The search covers 13 crystals that contain boron. Sought: an effective hole mass of 0.503 mₑ within 0.020 mₑ, calculated with r2SCAN in the unnamed code, one candidate per run.

Candidates and their minimum direct gap from prior calculations:

| candidate | minimum direct gap (eV) |
|---|---|
| Al2B4Sb2As3P (Cm) | 0.745 |
| Al2GaB3As6 (P3m1) | 0.429 |
| B3SbAsP (P3m1) | 1.648 |
| BP (zinc blende) | 3.602 |
| Sc3BN4 (Cmc2_1) | 1.653 |
| ScAl2B2N5 (R3m) | 3.264 |
| AlInB2P4 (Amm2) | 0.662 |
| AlInBAs3 (Cm) | 0.810 |
| AlCu2BSe4 (I-4) | 1.829 |
| GaB2SbP2 (P3m1) | 0.637 |
| GaInBN3 (P3m1) | 1.227 |
| Al2GaB2N5 (R3m) | 4.083 |
| ScIn2BN4 (P3m1) | 0.949 |

The choice of candidate relies on earlier results for crystals that contain boron, in which a larger minimum direct gap mostly came with a larger effective hole mass.

Run 1: ScAl2B2N5. Result 0.742 mₑ.

A smaller minimum direct gap should lower the result. Candidate AlCu2BSe4 (1.829 eV) gives 0.497 mₑ.

This crystal is the one sought. Search complete.